Screening crystals of space group R-3m for a target density

Goal: among 9 crystals of space group R-3m, find one with a density of 5.66 g/cm³ within 0.06 g/cm³. The density is computed with PBE in VASP 6.6.1 for one candidate after another.

The table below gives the known mean atomic mass of each candidate.

```json
[
  {"candidate": "TiBr3", "mean atomic mass (u)": 71.9},
  {"candidate": "WTe4", "mean atomic mass (u)": 138.8},
  {"candidate": "Nb3Sn2S2", "mean atomic mass (u)": 82.9},
  {"candidate": "InTe2Cl", "mean atomic mass (u)": 101.4},
  {"candidate": "InPd", "mean atomic mass (u)": 110.6},
  {"candidate": "SnO2", "mean atomic mass (u)": 50.2},
  {"candidate": "Cd3S2", "mean atomic mass (u)": 80.3},
  {"candidate": "Cd5O2", "mean atomic mass (u)": 84.9},
  {"candidate": "TiSb2N3", "mean atomic mass (u)": 55.6}
]
```

Earlier results for crystals of space group R-3m show that those with a higher mean atomic mass mostly have a higher density. I used this to guide the choice. The first candidate is TiBr3, with a density of 3.58 g/cm³. Since the result is below the target, I picked a crystal with a higher mean atomic mass: InTe2Cl, at 101.4 u. It gives 5.62 g/cm³. That is within tolerance of the target, so this is the crystal the search was for.